Calculations with PBE in SIESTA serve to find the thickness of a film with (100) faces at which the work function of VO2 (P4_2/mnm) equals 5.716 eV within 0.004 eV. Before these calculations, the structures were relaxed with PBEsol. No settings other than 4.5, 6.8, 9.1 and 11.3 Å were accessible to the calculations.

A first calculation at 4.5 Å gives 5.384 eV.

The first run, at the extreme end of the available settings, gives a value below the target, so only the settings on one side remain. The next is 9.1 Å, which gives 5.714 eV.

This is close enough to the target, and two runs suffice.